Screening of crystals that contain tin for a set band gap

r2SCAN calculations in VASP are run one candidate at a time to find which of 9 crystals that contain tin has a band gap of 2.679 eV, within 0.100 eV. Before these calculations, all structures were relaxed with PBE. For every candidate, the mean atomic mass is known in advance:

| candidate | structure | mean atomic mass (u) |
|---|---|---|
| TiZn2SnO6 | C2/m | 39 |
| In2AgSn | P4/mmm | 114 |
| IrSn4 | Ccce | 133 |
| SnSiO4 | Cc | 35 |
| MgTa2SnO8 | Amm2 | 53 |
| Ge3SnSe4 | Cmmm | 82 |
| SnCO4 | I-4 | 32 |
| Cs2Sn2Br3Cl3 | P4mm | 85 |
| MnSnTe3 | R3 | 111 |

Among crystals that contain tin, a higher mean atomic mass has mostly gone with a smaller band gap in earlier results. The search uses this as a guide. The search begins with IrSn4, which gives 0.000 eV. Too low. Next comes MgTa2SnO8, whose mean atomic mass is lower at 53 u, and it gives 2.623 eV. The search is complete, since this crystal's result is within the tolerance.